For Co6WMo (P-6m2), we look for the strain along [11-20] under uniaxial stress at which the density comes to 11.26 g/cm³ within 0.01 g/cm³. All runs use PBE and are done in VASP. Runs can be done at -1.5, 0, +1.5 and +3 %, but not at any setting in between or beyond.

Our starting point is +1.5 %, which gives 11.33 g/cm³. The value we have is too high, and we know that stretching a crystal usually lowers its density. That points us to +3 %. This run gives 11.26 g/cm³. This result is close enough, so no further runs are needed.